## Searching films that contain aluminium for a chosen electron affinity

In this example we search 11 films that contain aluminium for one with an electron affinity of 4.920 eV, within 0.050 eV. Each candidate's electron affinity is calculated in turn with HSE06@PBE in GPAW. A separate method, PBEsol, was used to relax the crystal structures before these calculations were run.

Before we begin, it helps to look at the band gap of each candidate, known from earlier calculations.

| candidate | crystal structure | film | band gap (eV) |
|---|---|---|---|
| AlN(11-20) | wurtzite | 9.3 Å | 4.3 |
| AlPO4(100) | I-4 | 7.6 Å | 5.6 |
| Al6SbAs3P2(10-10) | P31m | 6.0 Å | 1.5 |
| InAlN2(11-20) | R3m | 4.9 Å | 1.6 |
| AlIn2P3(100) | Imm2 | 8.1 Å | 2.1 |
| GaAlP2(11-20) | P3m1 | 5.8 Å | 1.8 |
| Al2GaInN4(010) | Cm | 6.4 Å | 2.8 |
| Al5As3P2(100) | Imm2 | 5.9 Å | 0.9 |
| TaAlO4(001) | P2/c | 9.8 Å | 4.9 |
| Al2GaP3(100) | I-4m2 | 7.7 Å | 2.1 |
| AlGa3O6(100) | – | 12 Å, Al at the surface | 4.3 |

Earlier results for films that contain aluminium show that those with a larger band gap mostly have a smaller electron affinity. We use this to guide our choice. Our first calculation is for AlPO4(100), and it gives 4.177 eV. Too low. Following the rule of thumb, we move to a smaller band gap and try AlN(11-20) (4.3 eV), which gives 2.482 eV. The result for AlN(11-20) has moved away from the target, against the rule of thumb, so band gap is not all that counts. We carry on with the search. Since the value is too low, we look for a smaller band gap. Al5As3P2(100) has 0.9 eV, and its result is 4.953 eV. This lies within the tolerance, so we have found our crystal after three runs.